The band gap of ScTaO4 (Cmmm) should come to 2.350 eV, within 0.005 eV. I searched for the biaxial strain in the (001) plane that does this, using LDA in SIESTA. Before these runs, the structures were relaxed with a different method, PBEsol. We can only run it at -1.6, -0.8, 0, +0.8 and +1.6 %.

I started at 0 %. That gave 2.403 eV. The value was too high. With one point I didn't know the direction, so I tried -0.8 %. That gave 2.429 eV. Drawing a straight line through the last two points gives about +1.63 %. The closest I could run was +1.6 %, which gave 2.348 eV. This lies within the tolerance of the target. The search took three runs.